Calculations with PET-OMat-S in UPET 0.3.1 are used to identify which of 15 crystals of four elements reaches a mean nearest-neighbour distance of 2.8975 Å, within 0.0400 Å, by taking the candidates one at a time.

We already have the mean atomic mass for all candidates, and it is listed below.

<table>
<tr><th>candidate</th><th>structure</th><th>mean atomic mass (u)</th></tr>
<tr><td>MgCd5Te3Se3</td><td>P3m1</td><td>100.51</td></tr>
<tr><td>Mn6AlBSb</td><td>P-6</td><td>54.35</td></tr>
<tr><td>SiGe4Sn4C</td><td>Imm2</td><td>80.55</td></tr>
<tr><td>TaAlCoRu</td><td>Pmmm</td><td>91.98</td></tr>
<tr><td>Hf2CoNi3Si4</td><td>P-4m2</td><td>70.43</td></tr>
<tr><td>TaNbV2O10</td><td>Amm2</td><td>38.27</td></tr>
<tr><td>EuGa2Se2S2</td><td>Pm</td><td>73.35</td></tr>
<tr><td>Mn2Fe2Ni5Pt</td><td>P4mm</td><td>71.01</td></tr>
<tr><td>MgPb2Te2Se</td><td>I4/mmm</td><td>128.81</td></tr>
<tr><td>Zr2InCoNi</td><td>Cmmm</td><td>82.98</td></tr>
<tr><td>AlGa5SbN5</td><td>P3m1</td><td>47.28</td></tr>
<tr><td>In2B3Sb3As2</td><td>Cm</td><td>77.72</td></tr>
<tr><td>VNiSiGe</td><td>Pmn2_1</td><td>52.59</td></tr>
<tr><td>LiBeBO3</td><td>P-1</td><td>12.46</td></tr>
<tr><td>SnPb2Se2S</td><td>I4mm</td><td>120.52</td></tr>
</table>

Earlier results for crystals of four elements show that those with a higher mean atomic mass mostly have a larger mean nearest-neighbour distance as well. This trend guides the choice of which candidate to try next.

We start with Mn6AlBSb, for which the calculation gives 2.3034 Å.

Since the value lies below the target, we turn to a crystal with a higher mean atomic mass, namely MgCd5Te3Se3 with 100.51 u, and obtain 2.7284 Å.

Drawing a straight line through the two latest results, we expect the target near a mean atomic mass of 118.88 u. The closest remaining candidate is SnPb2Se2S (120.52 u), which yields 2.9187 Å.

With that, the search is over, since this crystal matches the target within the tolerance after three runs.